This section determines the pressure at which Ti3Bi4O12 (I4/mmm) attains an onset of strong absorption of 3.621 eV, within 0.006 eV, using r2SCAN calculations carried out in VASP. Calculations are available at 0, 2.5, 5 and 7.5 GPa and at no other settings.

The search opens with a run at 0 GPa, which gives 3.529 eV. Since the first run sat at a limit of the range and undershot, the remaining candidates all lie on one side. Of these, 5 GPa comes next, with a result of 3.621 eV. The target of 3.621 eV is thereby met within the tolerance, after two runs in all.